Among 13 crystals of the Cu3Au type, one is sought whose elastic constant C12 lies within 6.00 GPa of 111.41 GPa. Candidates are calculated one after the other, using PET-OMat-S in UPET. The table lists the mean nearest-neighbour distance of each candidate, taken from earlier calculations.

\begin{tabular}{lr}
\hline
candidate & mean nearest-neighbour distance (Å) \\
\hline
ScPt3 & 2.83 \\
TaPt3 & 2.82 \\
NiPt3 & 2.74 \\
AgPt3 & 2.83 \\
ScPd3 & 2.83 \\
GaAu3 & 2.93 \\
Ta3Cu & 2.88 \\
PrTl3 & 3.44 \\
Mg3Sn & 3.17 \\
Be3Ni & 2.28 \\
ScNi3 & 2.62 \\
LaSn3 & 3.41 \\
FePd3 & 2.75 \\
\hline
\end{tabular}

For crystals of the Cu3Au type, the elastic constant C12 mostly falls as the mean nearest-neighbour distance rises. Earlier results show this. The choice of the next candidate follows it.

The first candidate is PrTl3. Its elastic constant C12 comes out at 38.35 GPa. The value falls short. Moving to a smaller mean nearest-neighbour distance, the next candidate is Mg3Sn (3.17 Å). It gives 31.84 GPa. The run for Mg3Sn went the wrong way. The mean nearest-neighbour distance evidently does not settle the outcome by itself. Since the value falls short of the target, the next candidate should have a smaller mean nearest-neighbour distance. I chose TaPt3 (2.82 Å) and obtained 251.35 GPa. By a straight line through the last two results, the target lies at a mean nearest-neighbour distance of about 3.04 Å. Among those not yet calculated, GaAu3 is closest, with 2.93 Å. Its result is 110.18 GPa. This crystal is the one sought. The search ends.